We seek, among 10 crystals of space group Amm2, a crystal whose minimum direct gap is 1.3 eV to within 0.1 eV. Each candidate is calculated in turn using PBEsol in GPAW.

The formation energy of each candidate is known from earlier calculations and is listed below.

```
candidate      formation energy (eV/atom)
PbZrO3                              -2.54
Ba3HfPb2O9                          -2.31
Ba4HfTi2SnO12                       -3.02
MgZn2CdO4                           -1.60
ZrTiPb2S6                           -0.96
Ca2TaBiO6                           -2.45
TiSnPb2O6                           -1.91
Mg2CrMoO8                           -2.24
Rb2CuAuO4                           -0.86
TaVSb2O10                           -1.81
```

Among crystals of space group Amm2, a higher formation energy mostly goes with a smaller minimum direct gap, according to earlier results. The search uses this rule.

1. For ZrTiPb2S6, the first candidate, the calculation gives 0.9 eV.
2. This is too low, so a crystal with a lower formation energy is tried next: MgZn2CdO4, whose formation energy is -1.60 eV/atom. It gives 0.7 eV.
3. The rule of thumb fails for MgZn2CdO4: its result is further from the target. The formation energy does not account for everything, so the search goes on. Because the result is too low, TiSnPb2O6 is calculated next, as its formation energy of -1.91 eV/atom is lower. It gives 2.2 eV.
4. A straight line through the last two results puts the target at a formation energy of about -1.72 eV/atom. Of the remaining candidates, TaVSb2O10 comes nearest (-1.81 eV/atom). It gives 1.4 eV.

The search therefore ends with this crystal.